## Search among crystals that contain ruthenium for a given density of states near the Fermi level

The task is to find which of 9 crystals that contain ruthenium has a density of states near the Fermi level of 0.29 states/eV per atom, within 0.04 states/eV per atom. The density of states near the Fermi level is calculated for one candidate at a time with WC in FLEUR. The geometries were not relaxed in these calculations but taken from an earlier relaxation with PBEsol. The following table gives the known mean atomic mass of each candidate.

```
candidate,structure,mean atomic mass (u)
TiAlNiRu,P4mm,59
Al2CoRu,P4/mmm,53
AgRu,P4/mmm,104
La2AlRuO6,P4/mmm,50
NiRhRu,I4mm,88
Sr2ZrRuO6,I4/m,46
LiIn2Ru,Heusler,84
PtRu3,Pmmm,125
GaRu,CsCl type,85
```

In earlier work on crystals that contain ruthenium, crystals with a higher mean atomic mass have mostly shown a higher density of states near the Fermi level. The next candidate is chosen with this in mind.

First, TiAlNiRu was calculated, giving 0.37 states/eV per atom. As the value is too high, the search moved to a lower mean atomic mass, choosing Al2CoRu (53 u). The calculation gave 0.56 states/eV per atom. The result for Al2CoRu moved away from the target, contrary to the rule of thumb. The mean atomic mass is evidently not the sole factor. The search continues. As the value is too high, the search moved to a lower mean atomic mass, choosing Sr2ZrRuO6 (46 u). The calculation gave 0.26 states/eV per atom. This identifies the crystal in question, and no further candidates were examined.